It was to be found at which biaxial strain in the (001) plane the band gap of CaF2 (fluorite) comes to 7.154 eV, within 0.006 eV. For this, calculations were run with PBE in SIESTA. The answer has to be looked for among -3, -2, -1 and 0 %, since runs are possible at these settings only.

The first run, at 0 %, gave 7.101 eV. Since the first run already used an extreme setting and its value came out too low, the search could only continue in one direction. The next run was made at -2 %, which gave 7.190 eV. A linear estimate from the last two runs puts the target at about -1.2 %, so the nearest setting available, -1 %, was used next. It gave 7.150 eV. The tolerance is met by this value, so the search was concluded.